## Finding the pressure that gives ZnSnO3 (R32) a chosen band gap

This section looks for the pressure that gives ZnSnO3 (R32) a band gap of 1.210 eV, allowing a tolerance of 0.020 eV. The calculations were carried out with PBEsol in VASP 6.6.1. Because the available runs cover just 0, 5, 10 and 15 GPa, the question can only be answered to the resolution of these settings.

A first run was made at 0 GPa, and the result is 1.080 eV. The first run used the setting at one end of the available range, and the value it gave was too low. This meant that only the settings on one side of it were left to try, so the next run used 10 GPa, which gave 1.304 eV.

A linear estimate based on the last two runs gives about 5.8 GPa. The nearest available setting is 5 GPa, and there the result is 1.199 eV. This is within the tolerance, so the search ended here.

All the calculations mentioned so far are collected in the table below, in chronological order.

| pressure (GPa) | band gap (eV) |
|---|---|
| 0 | 1.080 |
| 10 | 1.304 |
| 5 | 1.199 |